To find the share of Mg replaced by Cd at which MgZnSe2 (P3m1) has a lattice parameter c of 6.70 Å (within 0.01 Å), calculations were run with LDA using VASP. Within this data set, results can only be looked up at 0, 33.3, 66.7 and 100 %.

The search starts at 0 %, where the result is 6.65 Å. The search started at one end of the available settings. That first value is too low, so the remaining candidates all lie on one side, and 66.7 % comes next. Its result is 6.74 Å. Following a straight line through the two most recent runs, the target would be met at roughly 37 %. At 33.3 %, the nearest setting, the result is 6.70 Å. Since this falls within the tolerance, the search is complete.